## Finding the share of S replaced by Te that gives HfSn2SeS5 (single layer) a chosen formation energy

At which share of S replaced by Te does the formation energy of HfSn2SeS5 (single layer) equal -0.31 eV/atom, within 0.02 eV/atom? Calculations with PBEsol in VASP settle it. Settings are fixed in advance. They are 0, 20, 60, 80 and 100 %, and runs are possible at these only.

The opening run uses 0 %. It yields -0.75 eV/atom. The first run used the setting at one end of the range. Its value was too low. Only settings on one side remain. The next run uses 20 %. It gives -0.66 eV/atom. The last two runs define a straight line. It meets the target near 98 %. The run is made at 100 %, the nearest setting, and gives -0.31 eV/atom. The result meets the target of -0.31 eV/atom within the tolerance. The search stops after three runs.